### AlGa2N3 (P3m1): minimum direct gap controlled by biaxial strain in the (0001) plane

To locate the biaxial strain in the (0001) plane that brings the minimum direct gap of AlGa2N3 (P3m1) to 1.906 eV (tolerance 0.020 eV), we carried out a series of PBE calculations with Quantum ESPRESSO. Calculations are available only at the following settings: 0, +1, +2 and +3 %.

The search started at 0 % with a result of 2.147 eV. The first run used the extreme setting and returned a value that was too high. This left settings on a single side of it, of which +1 % was tried next. The result was 2.068 eV. A straight line through the last two runs reaches the target at about +3.1 %. The nearest available setting, +3 %, gives 1.744 eV. A linear estimate from the last two results places the target near +2.0 %. At the closest available setting, +2 %, we obtain 1.918 eV. The result is within the tolerance, so no further runs were required.